We determine the biaxial strain in the (0001) plane at which PdSb (NiAs type) attains a Fermi velocity of 7.464 ×10⁵ m/s to within 0.040 ×10⁵ m/s, using PBEsol in VASP. Runs can be carried out only at 0, +1, +2 and +3 %, with no intermediate settings.

The search begins at 0 %, with a result of 8.186 ×10⁵ m/s. The opening run at the edge of the range produced a value that is too high. With one side excluded, the search continues at +1 %, which yields 7.787 ×10⁵ m/s. The last two results, joined by a straight line, meet the target at roughly +1.8 %. At +2 %, the nearest setting, the calculation yields 7.478 ×10⁵ m/s. With 7.478 ×10⁵ m/s at +2 %, the target is reached. In total, three runs were needed.

The runs, in the order carried out, are collected in the following table.

| strain (%) | mean Fermi velocity (×10⁵ m/s) |
|---|---|
| 0 | 8.186 |
| 1 | 7.787 |
| 2 | 7.478 |